We search 12 crystals of space group R-3m for a basal-plane thermal expansion coefficient at 300 K of 14.8 ×10⁻⁶/K, within 0.4 ×10⁻⁶/K, with one PBEsol calculation in Quantum ESPRESSO 7.5 per candidate.

The table lists the Debye temperature of each candidate from previous calculations.

\begin{tabular}{lr}
\hline
candidate & elastic Debye temperature (K) \\
\hline
Ca2NCl & 474.1 \\
YTlTe2 & 183.3 \\
Ba2NCl & 225.3 \\
Zr2CN & 724.4 \\
Ca2PI & 280.0 \\
Al4C3 & 907.2 \\
TiTaC2 & 708.7 \\
Sr2IN & 263.0 \\
Sr2NCl & 325.4 \\
CaCN2 & 401.7 \\
RbYO2 & 409.6 \\
CaMgO2 & 727.9 \\
\hline
\end{tabular}

Earlier results for crystals of space group R-3m show that those with a higher Debye temperature mostly have a smaller basal-plane thermal expansion coefficient at 300 K, which guides the choice.

Al4C3 comes first and gives 5.3 ×10⁻⁶/K. The value falls short of the target, so CaCN2, with a lower Debye temperature of 401.7 K, comes next and gives 13.5 ×10⁻⁶/K. The straight line through the last two results reaches the target near a Debye temperature of 321.6 K. The nearest candidate left is Sr2NCl (325.4 K), with 14.6 ×10⁻⁶/K. This is the crystal sought, and the search ends.